A crystal with the wanted minimum direct gap among crystals that contain selenium

This report tracks a search among 10 crystals that contain selenium for a minimum direct gap of 1.233 eV within 0.080 eV, using HLE17 in VASP, one candidate per run. All calculations use structures relaxed with PBEsol. The candidates and their known mean atomic masses are listed below.

```
candidate	mean atomic mass (u)
Zn3SnSe2S2 (Cmm2)	67
Zn3PbSe2S2 (Cmm2)	78
Zn3CdSe2S2 (Cmm2)	66
Ge3TeSeS (Cm)	76
Sn3TeSeS (P3m1)	99
MgZn3Se2S2 (Cmm2)	55
AlHgSbSe (R3m)	107
Pb3TeSeS (P3m1)	143
ZnAlSbSe (R3m)	73
AlCdSbSe (R3m)	85
```

The choice is guided by earlier results for crystals that contain selenium: there, a higher mean atomic mass mostly means a smaller minimum direct gap. We start with Zn3PbSe2S2. Its minimum direct gap comes out as 2.485 eV. The result is above the target, so the next candidate has a higher mean atomic mass. AlHgSbSe, at 107 u, gives 0.458 eV. The last two results, joined by a straight line, point to a mean atomic mass near 96 u. Among those left, Sn3TeSeS at 99 u is closest, and it gives 0.262 eV. Contrary to the rule of thumb, Sn3TeSeS moved the result away from the target. Mean atomic mass alone does not decide it, and we go on. Since the value is too low, we pick AlCdSbSe, whose mean atomic mass is lower at 85 u. The result is 1.216 eV. With the target, 1.233 eV, met, this is the crystal sought. The search ends after four runs.